The target is a minimum direct gap of 2.497 eV for Y2Se3 (P-3m1), with a tolerance of 0.010 eV. The shear strain between [1-100] and [0001] is varied, and each setting is calculated with G0W0@PBEsol in VASP. These calculations start from structures relaxed with a different method, PBEsol. Only the values 0, +0.75, +1.5 and +2.25 % can be sampled in the calculations.

The first run, at 0 %, gives 2.519 eV.

Run one used the outermost setting, and the value came out too high. The remaining settings are all on one side. The search moved to +0.75 %. This run gave 2.465 eV.

The results for 0 % and +0.75 % lie on either side of the target of 2.497 eV. These settings are neighbours. Neither is within the tolerance, so no setting fits. The nearest result is 2.519 eV, from 0 %. Between the two, a straight line reaches the target at about +0.31 %.